Search over pressure for a chosen density of ZnS (zinc blende)

The question was at which pressure the density of ZnS (zinc blende) would be 4.504 g/cm³, with a tolerance of 0.030 g/cm³. It was answered by runs with PBEsol in VASP 6.6.1. The runs were restricted to the following settings: 0, 3, 6, 9 and 12 GPa.

The search began at 3 GPa, where the calculation gave 4.356 g/cm³. The value so far was too low. Since pressure raises the density, the next run used 6 GPa, which gave 4.490 g/cm³. The target was reached at 6 GPa, where the result was 4.490 g/cm³. In total, two runs were made.